Which of 13 crystals of space group C2 has a band gap of 1.034 eV, to within 0.100 eV? Candidates are calculated one after another with PBE in VASP 6.6.1.

The following table lists the formation energy of the candidates, taken from previous calculations.

| candidate | formation energy (eV/atom) |
|---|---|
| Ge3SeS5 | −0.320 |
| K2Hg3Ge2Se8 | −0.508 |
| Au4BrN3Cl2 | 0.799 |
| Ti2SnO6 | −2.457 |
| Zr6SiGeO16 | −3.126 |
| Si2SnCO8 | −1.901 |
| Y2Sc4AlGa3In2N12 | −0.878 |
| YInSi2O7 | −2.748 |
| Hf2Nb4B2C3 | −0.705 |
| Mg2Ge2As3P | −0.282 |
| YSc4GaN6 | −1.488 |
| Mg2Zn3CdO6 | −1.755 |
| TaNb3Bi4 | 0.363 |

Earlier results for crystals of space group C2 show that those with a higher formation energy mostly have a smaller band gap. This trend guides the choice of the next candidate.

The first candidate is Au4BrN3Cl2, whose band gap comes out as 0.173 eV. With the value too low, TaNb3Bi4 is chosen next for its lower formation energy of 0.363 eV/atom. The calculation returns 0.000 eV. Contrary to expectation, TaNb3Bi4 gives a value further from the target. The formation energy is evidently not the only factor, and the search proceeds. With the value too low, K2Hg3Ge2Se8 is chosen next for its lower formation energy of −0.508 eV/atom. The calculation returns 1.016 eV. The result is within the tolerance, and the search ends with this crystal.